The target is a band gap of 4.13 eV for ScAlO3 (C2/m), with a tolerance of 0.01 eV. The setting varied is the biaxial strain in the (001) plane. Each run uses PBEsol in VASP 6.6.1. Calculations are available only at 0, +1.5, +3 and +4.5 %.

A first calculation at 0 % yields 4.16 eV. The first run used an extreme setting. Its value was too high. Only settings on one side remain. The next run uses +1.5 %. It gives 4.13 eV. This value is close enough to the target. The search is complete.